Formation energy search among crystals of space group C2/m

The formation energy of 12 crystals of space group C2/m is calculated one by one with PBE (VASP 6.6.1) until one reaches −2.37 eV/atom within 0.09 eV/atom.

Mean nearest-neighbour distance for each candidate, from earlier calculations:

```
candidate   mean nearest-neighbour distance (Å)
Ti3VO8                                    1.943
Cu2P2O7                                   1.611
MgCd5Te6                                  2.916
CrWB8                                     1.838
YScBN3                                    1.808
Nb3Mo4                                    2.758
BaSb2                                     3.245
Si3GeO8                                   1.788
ZrHfSn2Se8                                2.710
Zr4Hf3N7                                  2.265
Cu5AuSn6                                  2.634
Zr2Hf2NbN5                                2.217
```

For crystals of space group C2/m, earlier results give a trend: where the mean nearest-neighbour distance is larger, the formation energy is mostly higher. The choice of candidates follows this.

1. Began with BaSb2, which gives −0.66 eV/atom.
2. Above target, so smaller mean nearest-neighbour distance next: Zr4Hf3N7, mean nearest-neighbour distance 2.265 Å, gives −1.76 eV/atom.
3. A line through the last two points gives mean nearest-neighbour distance near 1.722 Å. Si3GeO8, at 1.788 Å, is nearest. Result −2.35 eV/atom.

That meets the target of −2.37 eV/atom, so this crystal is the one looked for. Stopped after three runs.